Which of 12 crystals of space group P6_3mc that contain oxygen has a formation energy of -1.74 eV/atom, within 0.07 eV/atom? The formation energy is calculated with MACE-MPA-0 in MACE, one candidate at a time. From earlier calculations we already know the mean nearest-neighbour distance of every candidate. These values are collected in the following table.

```
candidate  mean nearest-neighbour distance (Å)
Ba3GaPO7                                  1.89
MgAg6O4                                   2.19
ScAlCO                                    1.95
SiGe6O8                                   1.84
TiGeO4                                    1.76
Zn2CdO3                                   2.03
TiSiO4                                    1.66
SiGeO4                                    1.64
GaPb3PO7                                  1.82
TiSnO4                                    1.84
HfSiO4                                    1.68
SnSiO4                                    1.67
```

For crystals of space group P6_3mc that contain oxygen, earlier results suggest that the formation energy tends to be higher when the mean nearest-neighbour distance is larger. We let this guide the search.

For the first candidate, TiSiO4, we obtain a formation energy of -3.04 eV/atom. Too low. We therefore choose ScAlCO, whose mean nearest-neighbour distance is larger (1.95 Å), and find -1.81 eV/atom. Since this crystal meets the target, the search is finished after two runs.